Task: which of 11 crystals with the cubic perovskite structure has a mean nearest-neighbour distance of 3.04 Å, within 0.04 Å? We calculate the mean nearest-neighbour distance with r2SCAN+D3(BJ) in GPAW 26.7.0, one candidate at a time. The mean atomic mass of each candidate is already known. It is listed below.

| candidate | mean atomic mass (u) |
|---|---|
| CsPbBr3 | 115.96 |
| CsMgF3 | 42.84 |
| CsPbI3 | 144.16 |
| RbCdF3 | 50.97 |
| LaAlO3 | 42.78 |
| RbGeI3 | 107.76 |
| CsCaBr3 | 82.54 |
| CsPbCl3 | 89.29 |
| KMgF3 | 24.08 |
| CsGeI3 | 117.25 |
| RbMgF3 | 33.35 |

For crystals with the cubic perovskite structure, earlier results show that a higher mean atomic mass mostly goes with a larger mean nearest-neighbour distance. We use this to pick the next candidate. The search begins with RbCdF3, which gives 2.38 Å. This falls short. We try RbGeI3, with a higher mean atomic mass of 107.76 u. It gives 3.19 Å. We draw a straight line through the last two results. It points to a mean atomic mass of about 97.24 u. The closest remaining crystal is CsPbCl3 (89.29 u). Its result is 3.05 Å. The search ends here, after three runs. This is the crystal we looked for.